Screening crystals of three elements by density

Which of 15 crystals of three elements has a density of 9.39 g/cm³, within 0.20 g/cm³? We calculate the density for one candidate at a time with PBE+D3(BJ) in Quantum ESPRESSO 7.5. We already have the mean atomic mass for all candidates. The table lists it.

| candidate | mean atomic mass (u) |
|---|---|
| GaInTe2 (P-6m2) | 109.9 |
| AuSbO2 (P4mm) | 87.7 |
| RbGeBr3 (cubic perovskite) | 79.6 |
| Cd2TeS (P3m1) | 96.1 |
| GaInO2 (P4mm) | 54.1 |
| CdH2O2 (P-3m1) | 29.3 |
| Sb2TeSe2 (R-3m) | 105.8 |
| SrHCl (P4/nmm) | 41.4 |
| K5PH2 (P4/mmm) | 28.6 |
| GaAlN2 (Pmn2_1) | 31.2 |
| AlInSe2 (Cm) | 74.9 |
| CuSO3 (P2_1/m) | 28.7 |
| B5SbN6 (P-6m2) | 21.7 |
| CdPbO2 (Pmma) | 87.9 |
| HgBiO2 (P6_3/mmc) | 110.4 |

Earlier results on crystals of three elements show mean atomic mass and density rising together in most cases. So a higher mean atomic mass points to a higher density.

Starting with SrHCl, we obtain 3.61 g/cm³. This lies below the target. We move to a higher mean atomic mass and pick HgBiO2 (110.4 u). It gives 9.35 g/cm³. That matches the target of 9.39 g/cm³. The search ends here.